The question is at which biaxial strain in the (001) plane the strain normal to the plane of Ni2SiGe (P2_1) comes to 4.39 %, within 0.40 %. The runs use PBEsol in VASP. Only the settings -2.4, -1.2, +1.2 and +2.4 % can be computed.

The first run, at +1.2 %, gives -1.65 %.

The value so far is too low. Since a crystal that is stretched in a plane usually gets thinner across it, the next setting is -2.4 %. It gives 4.15 %. This matches 4.39 % within the tolerance. The search stops after two runs.